# A search among crystals of space group I-4 for a chosen minimum direct gap

Which of 12 crystals of space group I-4 has a minimum direct gap of 1.11 eV, within 0.20 eV? The minimum direct gap is calculated for one candidate at a time, with G0W0@PBE in VASP. The geometry was not relaxed here. That step used PBE beforehand.

Each candidate comes with a known mean atomic mass:

| candidate | mean atomic mass (u) |
|---|---|
| AlPO4 | 20.3 |
| SiGeS4 | 38.2 |
| BPO4 | 17.6 |
| ScPO4 | 23.3 |
| SiGeO4 | 27.5 |
| SnCO4 | 32.5 |
| LiCdPO4 | 30.6 |
| InPS4 | 45.7 |
| VBi2AsO8 | 56.0 |
| Ga5As4P | 67.9 |
| Zr2SiGeO8 | 34.3 |
| GaPO4 | 27.4 |

We can use a trend here. Earlier results for crystals of space group I-4 show that the minimum direct gap is mostly smaller where the mean atomic mass is higher. This points to the next candidate.

The search begins with GaPO4. It gives 7.94 eV. Above target, so the search turns to a higher mean atomic mass. Ga5As4P has 67.9 u and gives 1.20 eV. That is close enough to 1.11 eV. The search ends after two runs.